## Reaching a wanted mean nearest-neighbour distance in TaNbN2 (P-6m2) by adjusting the biaxial strain in the (0001) plane

The question for TaNbN2 (P-6m2) is this: at which biaxial strain in the (0001) plane does its mean nearest-neighbour distance come to 2.1818 Å, within 0.0020 Å? Calculations with PBEsol in GPAW 26.7.0 will tell us. Here the choice is limited: a run can be performed at -3.6, -2.4, -1.2 and 0 %, and at no other setting.

Starting at 0 %, we obtain 2.2143 Å. So far the result is too high. Physics tells us that stretching a crystal usually moves its atoms apart, and following that hint we move to -2.4 %, where the value comes out at 2.1928 Å. By a linear estimate from the last two runs, the target should lie at about -3.6 %. The run at -3.6 %, the nearest setting available, gives 2.1828 Å. This meets the target of 2.1818 Å within the tolerance, which brings the search to an end.